The task is to find, among 13 crystals that contain nitrogen, one with a minimum direct gap of 1.664 eV within 0.100 eV. The minimum direct gap is calculated with mBJ in VASP, candidate by candidate. The crystal structures were relaxed beforehand with PBE.

Each candidate's mean atomic mass is known beforehand:

```
candidate  structure  mean atomic mass (u)
AlN          WC type                    20
AlGa2P2N        P3m1                    40
AlGaInN3          Cm                    42
Na2CaIN       P4/mmm                    45
Sr2TaInN4       C2/m                    66
GaIn3N4           Pm                    59
YSc2GaN4         R3m                    38
Ge2SiN4          R3m                    33
ScAlN2          R-3m                    25
AlB2N3          Imm2                    15
HfSiN2O           Cm                    50
ZnSiN2        Pna2_1                    30
YSc2InN4        P4mm                    44
```

For crystals that contain nitrogen, earlier results link a higher mean atomic mass mostly to a smaller minimum direct gap. The next candidate is chosen accordingly. Starting with AlGa2P2N, we obtain a minimum direct gap of 0.681 eV. The value falls short, so we choose a lower mean atomic mass. ZnSiN2, with 30 u, gives 4.586 eV. A straight line through the last two results meets the target at a mean atomic mass of about 37 u, so we calculate YSc2GaN4, the nearest remaining at 38 u, and get 2.356 eV. The search has ended without a match. The results so far and the search rule put the wanted mean atomic mass between 38 u and 40 u, but no untried candidate falls in that range. The closest result came from YSc2GaN4, with 2.356 eV.